The aim was to find the biaxial strain in the (10-10) plane at which the mean nearest-neighbour distance of SiO2 (P6_222) reached 1.6253 Å, within 0.0010 Å. This was done with PBEsol calculations in VASP. Runs were possible at -3, -1.5, 0, +1.5 and +3 % and at no intermediate or further settings.

A first run was made at +1.5 % and gave 1.6220 Å. The result up to this point had been too low. As stretching a crystal usually moves its atoms apart, +3 % lay on the side that should correct this, and it gave 1.6277 Å. Although the target of 1.6253 Å fell between the results for the neighbouring settings +1.5 % and +3 %, both missed it by more than the tolerance. The best of them was +3 %, which gave 1.6277 Å. A linear estimate put the target at about +2.4 %.